The question was at which share of P replaced by B the lattice parameter b of TaWMo2P4 (Pmm2) would come to 3.2438 Å, with a tolerance of 0.0020 Å. Calculations with r2SCAN in VASP 6.6.1 were used to answer it. Runs could be carried out only at 0, 6.25, 12.5 and 25 %.

At 25 %, the first calculation gave 3.2068 Å. The opening run sat at one end of the range of settings, and its result was too low. That left settings on one side only, and the run at 12.5 % that followed gave 3.2257 Å.

A straight line through the last two runs reached the target at about 0.5 %. The nearest available setting was 0 %, which gave 3.2538 Å. Drawing a straight line through the last two results gave about 4.4 % for the target. The run at 6.25 %, the nearest possible setting, gave 3.2445 Å. With this result inside the tolerance, the search was complete after four runs.